### Pressure as a means to set the mean nearest-neighbour distance of ZnCdSn2O4 (Pmm2)

For ZnCdSn2O4 (Pmm2), the mean nearest-neighbour distance is to reach 2.060 Å, within 0.001 Å. The pressure needed for this is found with r2SCAN+D3(BJ) calculations in VASP 6.6.1. The available runs are limited to 0, 3, 6 and 9 GPa.

The search starts at 9 GPa. This gives 2.055 Å. So far the value is too low. It is known that pressure usually brings the atoms closer together. The search therefore moves to 3 GPa, which gives 2.067 Å. A straight line through the last two runs reaches the target at about 6.5 GPa. The nearest setting available is 6 GPa. It gives 2.060 Å. With this, the target is reached. Three runs were needed in total.